**Finding the pressure that gives AlGe2SbTe5 (P3m1) a specified mean nearest-neighbour distance**

The task is to find the pressure at which the mean nearest-neighbour distance of AlGe2SbTe5 (P3m1) reaches 2.8957 Å, within 0.0010 Å. This is answered by calculations with rev-vdW-DF2 in VASP. The settings for which runs can be made are limited to 0, 0.5, 1 and 1.5 GPa. Values between or beyond these cannot be calculated.

The first run, at 0 GPa, gives 2.9125 Å. It is known that pressure usually brings the atoms closer together. As the value so far is too high, the next setting lies on the side this indicates, and the run at 0.5 GPa gives 2.9043 Å.

Taking the last two runs and assuming a straight line, the target is expected near 1.02 GPa. The nearest possible setting is 1 GPa, and it gives 2.8963 Å. The target is thus met within the tolerance, and the search concludes after three runs.